At which biaxial strain in the (001) plane does the mean nearest-neighbour distance of ZnTe (zinc blende) reach 2.6388 Å, within 0.0009 Å? Calculations with PBEsol in the unnamed code answer this. Runs can only be done at 0, +0.8, +1.6 and +2.4 %. Nothing in between is available.

A first run at 0 % gives a value of 2.6266 Å. The value so far is too low. Since stretching a crystal usually moves its atoms apart, the next run moves to +1.6 %, which gives 2.6391 Å. This lies within the tolerance, and the search ends.